## Screening of films with (110) faces by minimum direct gap

The question is which of 15 films with (110) faces has a minimum direct gap of 2.742 eV, within 0.200 eV. Candidates were calculated one after another with r2SCAN using the unnamed plane-wave code.

The mean nearest-neighbour distance of each candidate, as known from earlier calculations, is listed in the following table.

| candidate | crystal structure | film | mean nearest-neighbour distance (Å) |
|---|---|---|---|
| Li2S(110) | antifluorite | 4.0 Å | 2.37 |
| Y2Si2O7(110) | C2/m | 10.8 Å | 1.73 |
| GaAlSb2(110) | I-42d | 8.7 Å | 2.65 |
| TiO2(110) | P4_2/mnm | 6.5 Å | 1.85 |
| HfSiO4(110) | I4_1/amd | 9.4 Å | 1.71 |
| Ba2YNbO6(110) | Fm-3m | 9.0 Å | 2.15 |
| HgCdSe2(110) | Pmn2_1 | 11.4 Å | 2.61 |
| SiO2(110) | C222_1 | 4.3 Å | 1.62 |
| CaMgGe(110) | half-Heusler | 4.8 Å | 2.78 |
| NaLuSeS(110) | I4_1md | 11.9 Å | 2.66 |
| Mg2V2O7(110) | C2/m | 15.1 Å | 1.77 |
| ZrGeTe4(110) | Cmc2_1 | 11.6 Å | 2.72 |
| HgZnTe2(110) | I-42d | 6.7 Å | 2.64 |
| LiCl(110) | rock salt | 14.3 Å | 2.45 |
| YTaO4(110) | C2/c | 4.7 Å | 1.93 |

Earlier results for films with (110) faces show that those with a larger mean nearest-neighbour distance mostly have a smaller minimum direct gap. This relation was used to guide the choice of candidates. The calculation for NaLuSeS(110), taken first, gave 2.525 eV. Too low a result led to the choice of a crystal with a smaller mean nearest-neighbour distance, namely HgCdSe2(110) (2.61 Å), which yielded 1.007 eV. The result for HgCdSe2(110) moved away from the target, contrary to the rule of thumb, so the mean nearest-neighbour distance does not alone determine the outcome. The search was continued. As the value fell short of the target, Ba2YNbO6(110), whose mean nearest-neighbour distance is smaller at 2.15 Å, was calculated next and gave 2.738 eV. With this, the sought crystal was found after three runs in total.